The aim is to identify one of 12 arsenic-doped crystals with a substitution energy of 3.57 eV, accurate to 0.30 eV, and r2SCAN calculations in the unnamed code are carried out candidate by candidate.

Previous calculations have established the change in volume per atom for each candidate, and the table that follows gathers these results.

| candidate | crystal structure | defect | change in volume (%) |
|---|---|---|---|
| HgSe | zinc blende | As-doped, cell of 32 atoms | -0.47 |
| Ti4Co7Ge6 | Im-3m | As-doped, cell of 34 atoms | 0.07 |
| Al5Mo | R-3c | As-doped, cell of 48 atoms | 0.29 |
| Ti3C2F | P-4m2 | As-doped, cell of 24 atoms | 3.90 |
| GeSnSeS3 | P1 | As-doped, cell of 36 atoms | -0.22 |
| Si3GeC2 | Cmc2_1 | As-doped, cell of 24 atoms | -0.41 |
| MgCu2O3 | Pmmn | As-doped, cell of 48 atoms | 3.61 |
| TaNO | P2_1/c | As-doped, cell of 24 atoms | 3.83 |
| Cd3SeS2 | P3m1 | As-doped, cell of 24 atoms | 0.96 |
| CaO | rock salt | As-doped, cell of 32 atoms | 5.99 |
| Sc2S3 | Fddd | As-doped, cell of 40 atoms | 0.51 |
| ZrTiSi2Ge2 | C2 | As-doped, cell of 36 atoms | 0.45 |

Since earlier results for arsenic-doped crystals show that those with a larger change in volume per atom mostly have a higher substitution energy, the change in volume per atom of each candidate offered a guide to where its substitution energy would lie. Beginning with As-doped Ti4Co7Ge6, one obtains a substitution energy of -0.12 eV. As the result falls short of the target, the search turns to a crystal with a larger change in volume per atom, namely As-doped MgCu2O3 (3.61 %), and obtains 5.77 eV. Because the last value is too high, As-doped Cd3SeS2 is chosen next for its smaller change in volume per atom of 0.96 %, yielding 2.43 eV. After three runs, the search ends without a match. Both the accumulated results and the selection rule point to a change in volume per atom between 0.96 % and 3.61 % for the sought crystal, but no remaining candidate lies in this range, and the nearest result, 2.43 eV, belongs to As-doped Cd3SeS2.